### Finding the biaxial strain in the (0001) plane that gives AlAg (WC type) a chosen density

The question is which biaxial strain in the (0001) plane brings the density of AlAg (WC type) to 6.93 g/cm³, within 0.01 g/cm³. Calculations with PBEsol in VASP answer it. The set of possible settings is limited to -2, -1, 0, +1 and +2 %.

The first run, at +1 %, gives 6.85 g/cm³. So far the result is too low. Since stretching a crystal usually lowers its density, the next setting is 0 %. It gave 6.92 g/cm³. This is within the tolerance. The search ends.